The pressure at which the Fermi velocity of Fe2NiSi (F-43m) reaches 2.707 ×10⁵ m/s, within 0.007 ×10⁵ m/s, is sought here by calculations with PBEsol in GPAW 26.7.0. The settings considered here are restricted to 0, 5, 10, 15 and 20 GPa.

The first run, at 0 GPa, yields 2.812 ×10⁵ m/s. Since the result at the outermost setting already exceeded the target, only settings on one side were left. The calculation was then repeated with 10 GPa, which gave 2.734 ×10⁵ m/s. A linear estimate from the last two runs places the target near 13.5 GPa. The closest setting available is 15 GPa, and it yields 2.705 ×10⁵ m/s. The result is therefore sufficiently close to the target of 2.707 ×10⁵ m/s, and no further runs were needed.